The target is a volume per atom of 15.791 Å³ for Al3Pt2 (P-3m1), within 0.020 Å³. We calculate with PBEsol in VASP 6.6.1 to locate the strain along [0001] under uniaxial stress that gives it. Runs are available at -2.4, -1.2, 0, +1.2 and +2.4 % and at no other setting.

A first calculation at 0 % gives 15.868 Å³.

It is known that stretching a crystal usually gives it more volume. As the present result is too high, the search continues with -1.2 % and finds 15.779 Å³.

That meets the target of 15.791 Å³ within the tolerance, and the search stops after two runs.